**Choosing one of the crystals of three elements by its density**

The question here was which of the 15 crystals of three elements reaches a density of 7.538 g/cm³ to within 0.300 g/cm³. I used PBE in SIESTA and calculated the candidates one after the other. I started from the known mean atomic mass of the candidates, listed below.

```
candidate            mean atomic mass (u)
PdRuGe2 (Pmn2_1)                       88
InCuSn (P3m1)                          99
Fe3NiP4 (Cm)                           44
Ag3AsSe3 (R3c)                         91
TaAlW (P-6m2)                         131
Na3LiI4 (Pm-3m)                        73
RuPb2O4 (I4/mmm)                       83
Mg10InPb (P-62m)                       47
Ga4As3N (Cmmm)                         65
AlInSe3 (R3c)                          76
BaHgS2 (R-3m)                         101
LaOF (half-Heusler)                    58
Li2GaAu (F-43m)                        70
Sr2AgO4 (I4/mmm)                       50
AgAu2Sn (P-6m2)                       155
```

Among crystals of three elements, a higher mean atomic mass mostly goes with a higher density, according to earlier results. This helped me decide which candidate to try. The search started with TaAlW, whose density turned out to be 12.746 g/cm³. This was too high, so I chose a crystal with a lower mean atomic mass next: Na3LiI4, whose mean atomic mass is 73 u. It gave 3.661 g/cm³. I drew a straight line through my last two results, which reaches the target at a mean atomic mass of roughly 98 u. I therefore chose InCuSn, whose mean atomic mass is 99 u, and got 7.384 g/cm³. I took this crystal as the answer, having made three runs.